## Candidates for a target mean nearest-neighbour distance among crystals of space group I-4m2

This section searches 11 crystals of space group I-4m2 for one with a mean nearest-neighbour distance of 1.9242 Å to within 0.0300 Å, calculating the mean nearest-neighbour distance of each candidate in turn with PBEsol in VASP 6.6.1.

For all candidates the mean atomic mass is available in advance, as listed below.

| candidate | mean atomic mass (u) |
|---|---|
| HfGe2SnO8 | 47.54 |
| Li2YInO4 | 35.20 |
| MnFeNi2 | 57.04 |
| BaCaCu4O4 | 49.56 |
| Zn2CdSeS2 | 64.38 |
| FeSbO4 | 40.27 |
| Si5GeC4 | 26.11 |
| In2SnSe4 | 94.89 |
| Cd3Hg2Te5 | 137.64 |
| Cu2AgIr | 106.80 |
| GeSb2Se4 | 90.29 |

Trend for crystals of space group I-4m2 from earlier results: higher mean atomic mass, mostly larger mean nearest-neighbour distance. The search follows this trend. Li2YInO4 is taken first. Result: 2.1963 Å. The result is too high. Si5GeC4, with a lower mean atomic mass of 26.11 u, follows and gives 1.9419 Å. With a deviation from 1.9242 Å inside the tolerance, this crystal is the one sought.